For SiO2 (P3_221), the biaxial strain in the (0001) plane is varied until the minimum direct gap comes to 6.088 eV, within 0.005 eV. The calculations use PBEsol+D3(BJ) in GPAW. All calculations start from structures previously relaxed with PBEsol. The available settings are -2.4, -1.2, 0, +1.2 and +2.4 %, and runs at any other setting are not possible.

Starting at 0 % gives 6.113 eV.

Since one run cannot show the direction, and the value is above the target, the next run is at +2.4 %. It yields 6.060 eV.

A straight line through the last two runs reaches the target at about +1.1 %. The nearest available setting is +1.2 %, which gives 6.087 eV.

This is within the tolerance, and the search ends after three runs.